## Which of the crystals of three elements has the wanted minimum direct gap

Here the question is which of 11 crystals of three elements gives a minimum direct gap of 4.8 eV. A deviation of 0.2 eV is allowed. The minimum direct gap is calculated candidate by candidate, using PBE in GPAW. Before these calculations, the structures were relaxed. The method for that step was PBEsol. Each candidate comes with a known mean atomic mass. The values are listed here.

```
candidate  structure  mean atomic mass (u)
Zn2PI           P3m1                 72.16
PdPtI4            Pc                134.85
MgTiO3           R3c                 24.03
SiTeO4          Cmmm                 36.61
HfSi2C3         P3m1                 45.12
KCdAs         P4/nmm                 75.48
Li4ZrO4         Cmcm                 20.33
CsInTe3       P2_1/c                126.11
K5AgSe3        P-62m                 60.03
AlPO4         P3_221                 20.33
In2TeS        Pmn2_1                 97.32
```

Earlier results cover crystals of three elements. In them, the minimum direct gap is mostly smaller where the mean atomic mass is higher. This helps decide which candidate to try.

First comes K5AgSe3. Its result is 1.1 eV. The result is below the target. A crystal with a lower mean atomic mass is needed. Li4ZrO4 has a mean atomic mass of 20.33 u, and it gives 4.8 eV. That is close enough to 4.8 eV. So this crystal is the answer. It took two runs.